The question is at which share of Sc replaced by Al the volume per atom of Sc5GaN6 (C2/m) reaches 9.57 Å³, within 0.10 Å³. I answered it with PET-OMAD-S calculations in UPET 0.3.1. The runs are limited to 0, 20, 60, 80 and 100 %.

Starting at 80 %, I got 8.99 Å³. This is too low. I needed a second point to see the direction. At 20 % I get 10.41 Å³. Drawing a straight line through the last two points puts the target near 55 %. The nearest setting I can use is 60 %. It gives 9.51 Å³. This is close enough to 9.57 Å³. The search ends after three runs.